### Finding the strain along [001] under uniaxial stress that gives ZnSe (zinc blende) a set phonon-limited electron mobility at 300 K across the stress

Target: a phonon-limited electron mobility at 300 K across the stress of 798.6 cm²/(V s) for ZnSe (zinc blende), within 0.1 cm²/(V s). Calculations with PBEsol in Quantum ESPRESSO 7.5 search over strain along [001] under uniaxial stress. The mobility also draws on other calculations: HSE06 bands from VASP, and GGA electron–phonon couplings from Quantum ESPRESSO. The search is limited to runs at -2.4, -1.6, -0.8 and 0 %.

Run one: −1.6 %, with 799.6 cm²/(V s). The value exceeds the target, and the right direction is not yet clear. At 0 %, the result is 798.3 cm²/(V s). One side of the target is at −1.6 %, the other at 0 %. The run at −0.8 %, between them, gives 798.8 cm²/(V s). No available setting hits 798.6 cm²/(V s). The results for the neighbours −0.8 % and 0 % bracket it without either falling within tolerance. The best is −0.8 % at 798.8 cm²/(V s). Linear interpolation estimates about −0.48 %.